### Finding the share of Se replaced by S that gives CdSe (zinc blende) the wanted density

The question for this entry: at which share of Se replaced by S does the density of CdSe (zinc blende) reach 5.305 g/cm³, within 0.040 g/cm³? We answer it with r2SCAN calculations in VASP. Calculations can be done at 0, 25, 50, 75 and 100 %, and at no other setting.

A first calculation at 50 % yields 5.128 g/cm³. We are below the target and do not yet know which way to move. So the next run is at 100 %, which gives 4.703 g/cm³. The linear estimate from the two latest results is about 29 %. At 25 %, the nearest available setting, the result is 5.313 g/cm³. This is within the tolerance, and the search is complete after three runs.